Si3Ge3N8 (Cc): setting the volume per atom by changing the share of Ge replaced by Sn

This search looks for the share of Ge replaced by Sn at which the volume per atom of Si3Ge3N8 (Cc) comes to 12.69 Å³, within 0.10 Å³. Each run uses r2SCAN in the unnamed code. Only the values 0, 33.3, 66.7, 83.3 and 100 % can be sampled in the calculations.

The first run, at 0 %, gives 11.40 Å³. Run one used the outermost setting, and the value came out too low. The remaining settings are all on one side. The search moved to 33.3 %. This run gave 12.00 Å³.

The last two runs, joined by a straight line, point to about 72 %. At 66.7 %, the nearest available setting, the result is 12.66 Å³. This meets the target of 12.69 Å³ within the tolerance. The search ends.

For reference, every run is listed below in the order it was made.

| share replaced (%) | volume per atom (Å³) |
|---|---|
| 0 | 11.40 |
| 33.3 | 12.00 |
| 66.7 | 12.66 |